The task: find the share of Al replaced by Ga at which AlN (rock salt) has a lattice parameter a of 4.043 Å, give or take 0.009 Å. Each trial is a PBEsol calculation run in VASP 6.6.1. The available settings are limited to 0, 25, 50, 75 and 100 %.

As a starting point we take 50 %, which gives 4.141 Å.

That is too high. From one run we cannot tell which way to go, so we try 0 % next. It gives 4.045 Å. We are within the tolerance now, and the search stops.